This section locates the biaxial strain in the (0001) plane at which the calculated density of Sn4Se3S5 (P3m1) equals 5.036 g/cm³, within 0.010 g/cm³. All runs use MACE-MPA-0+D3(BJ) in MACE 0.3.16. The accessible settings are restricted to 0, +0.8, +1.6 and +2.4 %.

At +2.4 %, the initial calculation yields 4.957 g/cm³. The value obtained so far is too low. It is known that stretching a crystal usually lowers its density, so the search moves to +0.8 % and obtains 5.068 g/cm³. A linear estimate from the last two points places the target near +1.26 %. We run the closest setting, +1.6 %, and obtain 5.011 g/cm³. The target of 5.036 g/cm³ is bracketed by the neighbouring settings +0.8 % and +1.6 %, and no setting lies in between. Of the two, +1.6 % comes closer with 5.011 g/cm³, still outside the tolerance. Linear interpolation suggests about +1.25 %.